We seek the strain along [001] under uniaxial stress for which the uniaxial stress of AlIn5P6 (P-4m2) equals 1.21 GPa within 0.10 GPa. The calculations are done with GFN1-xTB using tblite 0.8.0. Runs were possible only at the settings -2.4, -1.2, +1.2 and +2.4 %.

Run one is at −1.2 %, with a result of −0.53 GPa.

The result so far is too low. It is known that more stretching needs more tensile stress. The next run therefore uses +2.4 %. It gives 1.16 GPa.

With 1.16 GPa at +2.4 %, the target is met. Two runs were needed in all.